## Crystals of three elements screened by Debye temperature

Calculations with MACE-MPA-0 in MACE were made for one candidate after another, to find among 12 crystals of three elements one with a Debye temperature of 485.1 K within 9.0 K. The following table gives the mean nearest-neighbour distance of the candidates, as found in earlier calculations.

| candidate | structure | mean nearest-neighbour distance (Å) |
|---|---|---|
| TiCo8Mo3 | P-4m2 | 2.45 |
| GaIn3P4 | Pmm2 | 2.49 |
| Sc2AgAu | Heusler | 2.96 |
| Co10NiCu | P3m1 | 2.47 |
| GaAlAs2 | P-4m2 | 2.48 |
| Ta2NbN3 | Imm2 | 2.06 |
| Al4GaSb5 | R3m | 2.69 |
| Ni3IrSi8 | R-3m | 2.36 |
| V3InN4 | Pm-3m | 2.17 |
| TaVW2 | P4/mmm | 2.75 |
| Zr2SiN4 | Imma | 2.01 |
| Ti3Al2Cu2 | I4mm | 2.64 |

Earlier results for crystals of three elements had shown that those with a larger mean nearest-neighbour distance mostly had a lower Debye temperature. This guided the choice of candidates.

1. The search started with GaAlAs2, for which the result was 325.1 K.
2. This was too low, so a crystal with a smaller mean nearest-neighbour distance came next: Zr2SiN4, with 2.01 Å. It gave 534.8 K.
3. A straight line through the last two results put the target at a mean nearest-neighbour distance of about 2.12 Å. Of the remaining candidates, V3InN4 (2.17 Å) came nearest and gave 479.2 K.

This crystal was the one sought, and no further candidates were examined.